You wanted to know which of the 11 crystals that contain titanium has a formation energy of -0.5239 eV/atom, within 0.0700 eV/atom. Since the formation energy has to be calculated for one candidate at a time, I ran them one after another with PBEsol in the unnamed plane-wave code.

From earlier calculations, the mean nearest-neighbour distance of each candidate is already known, as the table below shows.

```
candidate  structure  mean nearest-neighbour distance (Å)
ZrTiGe         P-62m                               2.6745
Ti2Ni3S2        R-3m                               2.2857
TiRu3O8         P2/m                               1.9425
Ti2NbVGe8       C222                               2.5887
TiZnTe4         P2/m                               2.7147
CaTi2PbO6     P4/mmm                               2.0873
Ti3TaC4        Pm-3m                               2.1677
ScTiN2        P4/mmm                               2.1582
TiMnIrGe       F-43m                               2.5722
TiNbCu2        P-6m2                               2.6935
TiNi4Mo         C2/m                               2.5219
```

Among crystals that contain titanium, a larger mean nearest-neighbour distance has mostly gone with a higher formation energy in earlier results, which helped decide which candidate to try.

My first choice was Ti3TaC4, and its formation energy turned out to be -0.9206 eV/atom. To bring the value up, the next candidate needed a larger mean nearest-neighbour distance, so I took Ti2Ni3S2 (2.2857 Å), which gave -0.5341 eV/atom. That matches -0.5239 eV/atom, so this crystal is the one the search was after.